# Which of the crystals of space group R3 has the wanted shear modulus

We look for a crystal among 10 crystals of space group R3 whose shear modulus is 25.78 GPa, to within 2.00 GPa. Candidates are calculated one by one with SevenNet-0 in SevenNet.

The mean nearest-neighbour distance of each candidate is known from earlier calculations and is listed below.

```
candidate   mean nearest-neighbour distance (Å)
LaScAlBiO6                                2.054
Na2V3MnO8                                 1.960
MgHfZnSnO6                                2.039
AlGa3O6                                   1.926
YScAl2O6                                  1.948
Li2HfWO6                                  1.978
ScAlGa2O6                                 1.937
FeRuBi2O6                                 2.104
Li2TaSbO6                                 1.984
CsInPb2F6                                 2.496
```

In earlier results for crystals of space group R3, the shear modulus was mostly lower when the mean nearest-neighbour distance was larger. The next candidate is chosen with this in mind.

The first candidate is LaScAlBiO6, whose shear modulus comes out at 44.53 GPa. Since the result exceeds the target, the next choice is FeRuBi2O6, whose mean nearest-neighbour distance of 2.104 Å is larger. It yields 27.11 GPa. This crystal meets the target of 25.78 GPa, and the search stops after two runs.